**Matching a target formation energy within a set of crystals of four elements**

11 crystals of four elements are candidates. Goal: formation energy -2.81 eV/atom within 0.10 eV/atom. The formation energy of each is computed in turn with PBE in SIESTA.

The table below lists the volume per atom of every candidate, taken from earlier calculations.

| candidate | volume per atom (Å³) |
|---|---|
| LiAuSi2B2 (P-3m1) | 13.567 |
| TiNbMoN3 (Imm2) | 10.267 |
| Zr2Pb2P3Cl3 (P-6m2) | 23.405 |
| Ti3TaSi3Ge (Pm) | 15.441 |
| Mg2Zn3CdO6 (R3) | 13.046 |
| Sr2ZrTiO6 (Amm2) | 13.385 |
| Rb2Cd8AsP5 (P2/m) | 26.351 |
| Ti2NbCN2 (Imm2) | 10.283 |
| Zn3HgSeS3 (Pm) | 22.252 |
| Sc2TiBiO6 (R3) | 12.780 |
| TiAlIrRu (P4mm) | 14.309 |

Guide for the choice: in earlier results on crystals of four elements, those with a larger volume per atom mostly had a higher formation energy.

Candidate 1, Zr2Pb2P3Cl3: formation energy -0.71 eV/atom.

Above target. Sc2TiBiO6, whose volume per atom is smaller at 12.780 Å³, gives -2.80 eV/atom.

This is the crystal that was sought. The search ends.